# Candidates for a target surface energy among films with (11-20) faces

Among 11 films with (11-20) faces, a crystal with a surface energy of 0.912 J/m² ± 0.020 J/m² is sought. Candidates are calculated one by one with PET-MAD-S 1.6+D3(BJ) in UPET.

The mean nearest-neighbour distance of each candidate, known from earlier calculations, is listed below.

| candidate | crystal structure | film | mean nearest-neighbour distance (Å) |
|---|---|---|---|
| AlGa3As3P(11-20) | R3m | 7.9 Å | 2.3908 |
| K5Br2Cl3(11-20) | R-3m | 6.8 Å | 3.1160 |
| Al5SbAs3P(11-20) | R3m | 6.1 Å | 2.4220 |
| Al3GaAsP3(11-20) | R3m | 7.8 Å | 2.3389 |
| Cd2SeS(11-20) | P3m1 | 4.3 Å | 2.4925 |
| NaSnN(11-20) | P6_3mc | 6.6 Å | 2.1372 |
| Ga2S3(11-20) | R-3c | 6.2 Å | 2.2878 |
| AlIn4Sb2P3(11-20) | R3m | 6.4 Å | 2.5290 |
| HgSe(11-20) | wurtzite | 8.9 Å | 2.5858 |
| Al2SbAs(11-20) | R3m | 6.2 Å | 2.4855 |
| In5As3P2(11-20) | R3m | 4.3 Å | 2.5372 |

For films with (11-20) faces, earlier results indicate that the surface energy is mostly lower when the mean nearest-neighbour distance is larger. This is used to select candidates.

Run 1: AlIn4Sb2P3(11-20), surface energy 0.747 J/m². The result is too low. AlGa3As3P(11-20), with a smaller mean nearest-neighbour distance of 2.3908 Å, follows and gives 0.900 J/m². This crystal satisfies the tolerance for the target value 0.912 J/m², which ends the search after two runs.